At which share of Te replaced by Se does GeSnSb2Te5 (Cm) attain a density of 5.50 g/cm³ (tolerance 0.03 g/cm³)? This is addressed with PBE calculations performed in VASP. Calculations are available only at the following settings: 0, 40, 60, 80 and 100 %.

At 40 %, the initial calculation yields 5.68 g/cm³.
The value exceeds the target, and the direction of change is not yet known. A run at 0 % gives 5.91 g/cm³.
A linear fit to the two most recent results places the target near 71 %. At 80 %, the nearest setting available, the result is 5.48 g/cm³.
This meets the target of 5.50 g/cm³ within tolerance, and the search stops.

For reference, the full set of runs is tabulated below in order of execution.

| share replaced (%) | density (g/cm³) |
|---|---|
| 40 | 5.68 |
| 0 | 5.91 |
| 80 | 5.48 |